For Ga2TeSe (R3m), the aim is a minimum direct gap of 1.0 eV within 0.1 eV, reached by varying the number of layers. The runs use PBE+D3(BJ) in GPAW 26.7.0. Calculations are available only at the settings 1, 2, 3 and 4 layers.

A first calculation at 3 layers yields 0.7 eV. To learn which way to move from a value below the target, a second calculation is carried out at 2 layers. It gives 1.0 eV. This value lies within the tolerance of the target, so the search stops here.